Our search covers 11 crystals that contain bismuth. The target is a minimum direct gap of 1.82 eV with a tolerance of 0.08 eV. Each step is one calculation with r2SCAN in the unnamed code.

Before we begin, it helps to see what is known. Earlier calculations give the following volumes per atom for the candidates.

```
candidate,structure,volume per atom (Å³)
SrAgBiSe3,P2_1/m,27.57
RbMgBi,P4/nmm,36.00
BiBrO,Pnma,22.44
Bi2SeO2,I4/mmm,18.62
ScBiO3,I4/mcm,12.99
NaTi2BiO6,P4mm,12.64
Rb3K3Bi2,P-6m2,48.69
TaNb2BiO10,Amm2,17.61
AlBiO3,I4/mcm,10.70
RbBiO2,R-3m,18.58
YBiTeO2,I4mm,19.70
```

Among crystals that contain bismuth, a larger volume per atom has mostly gone with a smaller minimum direct gap in earlier results. This helps us decide which candidate to try. Our first calculation is for TaNb2BiO10. The minimum direct gap is 1.97 eV. Too high. To bring the value down, we move to a larger volume per atom. The next candidate is YBiTeO2 with 19.70 Å³, and it gives 1.81 eV. That is close enough to 1.82 eV, and the search ends with this crystal.